Among 11 crystals of space group I-4m2 that contain nitrogen, I looked for one with a bulk modulus of 84.1 GPa, give or take 4.0 GPa. Each candidate was calculated separately with PET-OMat-S in UPET.

Earlier calculations give the following formation energy for the candidates:

| candidate | formation energy (eV/atom) |
|---|---|
| Al2GaN3 | -1.133 |
| Al2InAsN2 | -0.402 |
| Al3As2N | -0.508 |
| AlGa2In2N5 | -0.432 |
| AlGa2As2N | -0.201 |
| Al2InP2N | -0.478 |
| Ga2InSbN2 | 0.089 |
| In5As2N3 | 0.090 |
| Al3PN2 | -0.941 |
| Ti2V2CN | -0.798 |
| Ga3B2N5 | -0.484 |

For crystals of space group I-4m2 that contain nitrogen, earlier results suggest that those with a higher formation energy mostly have a lower bulk modulus. That helps narrow down which candidate to try.

First up: Al3PN2, with a bulk modulus of 139.6 GPa. Too high. Moving to a higher formation energy, the next candidate is Al3As2N (-0.508 eV/atom), which gives 90.8 GPa. A straight-line fit to the last two points suggests a formation energy of about -0.449 eV/atom. That makes AlGa2In2N5 (-0.432 eV/atom) the best remaining pick, and it comes out at 148.8 GPa. AlGa2In2N5 went in the opposite direction to what the formation energy suggested, so the formation energy is only a rough guide. Since the result is above the target, I picked a crystal with a higher formation energy, In5As2N3 with 0.090 eV/atom, and got 79.5 GPa. A straight line through the last two results puts the target at a formation energy of about 0.055 eV/atom. Of the candidates left, Ga2InSbN2 is closest (0.089 eV/atom), and it gives 81.7 GPa. This one meets the target of 84.1 GPa, so the search ends here after five runs.